This section seeks the shear strain between [001] and [110] for which Sr2HfTiO6 (I4/m) attains a band gap of 3.07 eV, allowing a deviation of 0.01 eV. The band gap is calculated with r2SCAN using VASP. Runs were possible at 0, +1.5, +3 and +4.5 % only, and the discussion below is confined to these settings.

The first calculation, at 0 %, gives 3.15 eV. An extreme setting was chosen for the first run, and the result exceeds the target. Consequently the search is confined to one side of the range. The next run, at +3 %, returns 3.11 eV. Although the change went the right way, it fell short of the target, so the setting is advanced to +4.5 %. The result there is 3.06 eV. With this result, the target of 3.07 eV is met within the tolerance, and the search concludes after three runs. Between the runs, interpolation gives about +4.20 % as the setting at which the value would be exactly 3.07 eV.